## Choosing the biaxial strain in the (010) plane for a wanted mean nearest-neighbour distance of SnS (Cmcm)

The mean nearest-neighbour distance of SnS (Cmcm) should come to 2.661 Å, within 0.001 Å. Runs with optB88-vdW in SIESTA search for the biaxial strain in the (010) plane that gives it. Calculations can be done at -2, -1, 0, +1 and +2 % and at no other settings.

At 0 %, the first run gives 2.654 Å. The result is too low. To find the direction, a second run is made at +2 %, which gives 2.639 Å. A straight line through the two latest runs hits the target at about −0.9 %. At −1 %, the nearest available setting, the result is 2.661 Å. This is within tolerance of the target, so the search ends.